The aim is to find the share of In replaced by Ga at which the volume per atom of AlIn5Sb6 (Pm) equals 30.88 Å³ to within 0.20 Å³. Calculations were performed with LDA in VASP 6.6.1. The computed settings are restricted to 0, 40, 60, 80 and 100 %.

At 100 %, the first calculation yields 27.93 Å³.

An end setting was used first and its value is too low. Only one side is left to search, and 60 % comes next, with 29.91 Å³.

The last two results, connected by a straight line, meet the target at about 40 %. At 40 %, the closest available setting, the result is 30.85 Å³.

The result agrees with the target of 30.88 Å³ within the tolerance, so no further runs were made.